# Screening crystals of three elements for a target effective hole mass

The search looked for an effective hole mass of 0.206 mₑ, within 0.020 mₑ, among 11 crystals of three elements. Each candidate was calculated in turn in VASP 6.6.1 at the PBEsol+D3(BJ) level. The geometries used here came from an earlier relaxation with r2SCAN. The following table lists the minimum direct gap of every candidate, as obtained in earlier calculations.

```
candidate  structure  minimum direct gap (eV)
Ga7As6P           R3                     0.59
SrIn2Se4        Cccm                     1.72
GaIn3S6           R3                     0.50
Al3InO6          R-3                     3.91
GaAlP2            Cm                     1.59
GaAlAs2           Cm                     0.84
InAlSb2        I-42d                     0.48
Ga5AsP4         Imm2                     1.41
SrCa2As2       P-3m1                     1.66
AlInP2         I-42d                     1.58
AlInAs2        I-42d                     0.71
```

In earlier results for crystals of three elements, those with a larger minimum direct gap tended to have a larger effective hole mass. Candidates were chosen with this in mind.

InAlSb2 was calculated first. Its effective hole mass was 0.083 mₑ. A candidate with a larger minimum direct gap was needed because the result was too low. AlInAs2, with 0.71 eV, gave 0.141 mₑ. A straight line through the last two results put the target at a minimum direct gap of about 0.97 eV. Of the remaining candidates, GaAlAs2 came nearest, at 0.84 eV, and it gave 0.179 mₑ. To raise the value, AlInP2 was calculated next, its minimum direct gap being 1.58 eV and thus larger. The result was 0.321 mₑ. The value lay above the target, so Ga5AsP4, with a smaller minimum direct gap (1.41 eV), followed. It gave 0.202 mₑ. With this result the crystal sought was found, and no further candidates were calculated.